The goal is to find, among 8 crystals of space group Cm, a crystal whose band gap is 0.9 eV to within 0.1 eV. The band gap was computed with LDA in CP2K, candidate by candidate.

Earlier calculations give the following mean nearest-neighbour distance for the candidates:

```json
[
  {"candidate": "Zn2AlAgS3O", "mean nearest-neighbour distance (Å)": 2.07},
  {"candidate": "AlGa2In2As3P2", "mean nearest-neighbour distance (Å)": 2.42},
  {"candidate": "GeSnC2", "mean nearest-neighbour distance (Å)": 2.00},
  {"candidate": "Hg2TeS", "mean nearest-neighbour distance (Å)": 2.59},
  {"candidate": "Al7As2P3N2", "mean nearest-neighbour distance (Å)": 2.15},
  {"candidate": "In7As2P3N2", "mean nearest-neighbour distance (Å)": 2.38},
  {"candidate": "AlGa4InAs6", "mean nearest-neighbour distance (Å)": 2.44},
  {"candidate": "Ga7As2P3N2", "mean nearest-neighbour distance (Å)": 2.18}
]
```

Earlier results for crystals of space group Cm show that a larger mean nearest-neighbour distance mostly goes with a smaller band gap, so that's a useful guide for picking the next candidate.

AlGa2In2As3P2 comes first, at 0.5 eV.

The value falls short, so the search moves to a smaller mean nearest-neighbour distance. In7As2P3N2, with 2.38 Å, comes out at 0.0 eV.

In7As2P3N2 went in the opposite direction to what the mean nearest-neighbour distance suggested, so the mean nearest-neighbour distance is only a rough guide. Since the result is below the target, I picked a crystal with a smaller mean nearest-neighbour distance, Al7As2P3N2 with 2.15 Å, and got 0.9 eV.

It's within the tolerance, so this is the one. Total: three runs.